# Screening crystals that contain tin by effective electron mass

Which of 8 crystals that contain tin has an effective electron mass of 0.21 mₑ, within 0.01 mₑ? Each candidate is calculated in turn. The calculations use PBE+D3(BJ) in VASP 6.6.1. Relaxation of the structures was done first, with PBE. Each candidate already has a calculated minimum direct gap. The values are as follows.

| candidate | structure | minimum direct gap (eV) |
|---|---|---|
| CsRbSn2Br6 | P4/mmm | 0.652 |
| Si5SnC6 | P31m | 2.469 |
| Si4SnC5 | I-4m2 | 1.227 |
| SnSiO4 | C222_1 | 2.957 |
| SnO2 | C222_1 | 2.072 |
| Zn4SiGeSn2O12 | R3 | 1.466 |
| ZnSnO3 | C2/m | 0.710 |
| Si4SnC5 | P3m1 | 2.195 |

The candidates are crystals that contain tin. For such crystals that contain tin, earlier results link a larger minimum direct gap with a larger effective electron mass in most cases. The choice relies on this link.

Si4SnC5 (P3m1) is calculated first. Its effective electron mass is 0.35 mₑ. This lies above the target. The search moves to a smaller minimum direct gap. The candidate is Zn4SiGeSn2O12 (1.466 eV), and it gives 0.21 mₑ. The match is found. The search ends here, after two runs.